Searching crystals that contain palladium for a given volume per atom

Among 10 crystals that contain palladium, one is wanted with a volume per atom of 22.7 Å³, give or take 0.5 Å³. The volume per atom comes from rev-vdW-DF2 calculations in VASP 6.6.1, run for one candidate at a time.

The table below gives the known mean atomic mass for each candidate.

```
candidate  structure  mean atomic mass (u)
HfPdS4          P2/m                    69
PdPtS4          P2/m                    72
PdTe            R-3m                   117
HfPdSe4         P2/m                   100
Ti2Pd         I4/mmm                    67
HfPdTe4         P2/m                   133
PdP6H12O4       C2/m                    16
PdPtSe4         P2/m                   103
PdWO4           Cmmm                    59
PdPtTe4         P2/m                   135
```

Earlier results for crystals that contain palladium show that those with a higher mean atomic mass mostly have a larger volume per atom, which helps guide the choice.

1. The first candidate is HfPdTe4, and its volume per atom comes out as 27.8 Å³.
2. Since the result is above the target, a crystal with a lower mean atomic mass comes next. HfPdSe4, at 100 u, gives 22.7 Å³.

This meets the target: HfPdSe4, with 22.7 Å³, found after two runs.